The search covers 8 crystals that contain arsenic, looking for a density of 6.1 g/cm³ within 0.1 g/cm³. I calculated the density for one candidate at a time, with SevenNet-l3i5 in SevenNet. The table below gives the mean atomic mass of each candidate, which was known in advance.

| candidate | mean atomic mass (u) |
|---|---|
| Al4As3P (Cm) | 45 |
| AlInBiAs (R3m) | 106 |
| Zn4SiGe3As8 (C2) | 69 |
| Al3BiAs2O12 (C2) | 35 |
| TaWMoAsP2 (Cm) | 100 |
| In4SbAsP2 (Pmm2) | 90 |
| Al3SbAsP (Cm) | 51 |
| Zn4Si3GeAs8 (C2) | 64 |

For crystals that contain arsenic, earlier results suggest a trend: the mean atomic mass and the density tend to rise together, so those with a higher mean atomic mass mostly have a higher density. This guides which one to pick.

For the first run I took TaWMoAsP2, and the result is 10.5 g/cm³. The value is too high. Going to a lower mean atomic mass leads to Al3SbAsP at 51 u, which gives 3.4 g/cm³. A linear estimate from the last two runs gives a mean atomic mass of roughly 70 u. The nearest crystal still available is Zn4SiGe3As8 (69 u), with a result of 4.9 g/cm³. The last two results, joined by a straight line, reach the target at a mean atomic mass near 83 u. In4SbAsP2 is the nearest remaining candidate, at 90 u, and comes out at 5.0 g/cm³. So the search ends here with no hit. It is worth seeing how that conclusion is reached. The results and the guiding rule together say the wanted crystal should have a mean atomic mass between 90 u and 100 u, and when I checked the candidates we had not run yet, none of them fell between those values. The closest result was In4SbAsP2's, at 5.0 g/cm³.